The density of NiSi2 (fluorite) should come to 4.843 g/cm³, within 0.006 g/cm³. The biaxial strain in the (110) plane that achieves this is sought with PBE in VASP. The available settings are -2.4, -1.6, -0.8 and 0 %, and nothing in between can be run.

At 0 %, the first result is 4.730 g/cm³. The value so far is too low. Since stretching a crystal usually lowers its density, the next setting is -0.8 %. It gives 4.767 g/cm³. A straight line through the last two runs reaches the target near -2.44 %. The nearest available setting is -2.4 %, which gives 4.842 g/cm³. With 4.842 g/cm³, the run at -2.4 % meets the target. This took three runs in all.